We want to know at what shear strain between [001] and [100] the mean nearest-neighbour distance of In4SbP2N (P-4m2) comes to 2.4911 Å, give or take 0.0004 Å. To find out, we run PET-OMat-S in UPET. You can pick from 0, +2.25, +4.5 and +6.75 %, and no other settings are possible for the runs.

At 0 %, our first calculation gives 2.4934 Å. The first run used the setting at one end of the range, and its result was already too high. That leaves only the settings on one side, so the next run uses +4.5 %, which gives 2.4876 Å. The linear estimate from the last two runs is about +1.8 %. At +2.25 %, the nearest available setting, we get 2.4908 Å. That falls within the tolerance, so the search is finished.